Here is how I searched the 16 antimony-doped crystals for one with a change in volume per atom of 9.89 %, to within 0.10 %. Each change in volume per atom was calculated separately with GFN1-xTB in tblite.

The following table gives the distance to the site's neighbours of all the candidates, as found in earlier calculations.

```
candidate   crystal structure                                                               defect  mean distance to neighbours (Å)
AlGaIn3P5                 R3m                                           Sb-doped, cell of 40 atoms                             2.62
Si7Ge8Sn                   Cm                                           Sb-doped, cell of 32 atoms                             2.66
C                     diamond                                           Sb-doped, cell of 32 atoms                             1.93
Si4GeSn3                   P2                                           Sb-doped, cell of 32 atoms                             2.73
GeSn                 wurtzite                                           Sb-doped, cell of 36 atoms                             2.81
Ga5BAs6                  Pmm2                                           Sb-doped, cell of 24 atoms                             2.63
AlGa4As4P                 R3m                                           Sb-doped, cell of 30 atoms                             2.64
SiGe2                    C2/m  Sb-doped, +0.5% biaxial strain in the (001) plane, cell of 36 atoms                             2.64
SiGeSn                   P3m1                                           Sb-doped, cell of 24 atoms                             2.62
MoSeS                   P-3m1                                           Sb-doped, cell of 36 atoms                             2.82
Si3Ge2SnC2               P3m1                                           Sb-doped, cell of 32 atoms                             2.33
SiGe2Sn                 I-42d                                           Sb-doped, cell of 32 atoms                             2.72
Si5SnC6                    R3                                           Sb-doped, cell of 48 atoms                             2.28
WSeS                    P-6m2                                           Sb-doped, cell of 24 atoms                             2.74
CoSi                    P2_13                                           Sb-doped, cell of 32 atoms                             2.64
AlGa2As2P                Imm2                                           Sb-doped, cell of 30 atoms                             2.63
```

Earlier results for antimony-doped crystals show that those with a larger distance to the site's neighbours mostly have a smaller change in volume per atom, and I used this to guide the choice.

I started with Sb-doped AlGa2As2P, whose change in volume per atom came out at 1.36 %. That is too low, so next I took a crystal with a smaller distance to the site's neighbours: Sb-doped Si5SnC6, whose distance to the site's neighbours is 2.28 Å. It gave 1.05 %. Sb-doped Si5SnC6 did not behave as the rule of thumb suggested and moved the result away from the target. Evidently the distance to the site's neighbours is not the whole story, and I kept going. Since the result was below the target, I moved to Sb-doped C, with a smaller distance to the site's neighbours of 1.93 Å, and got 9.88 %. That matches 9.89 %, so this crystal is the one the search was after.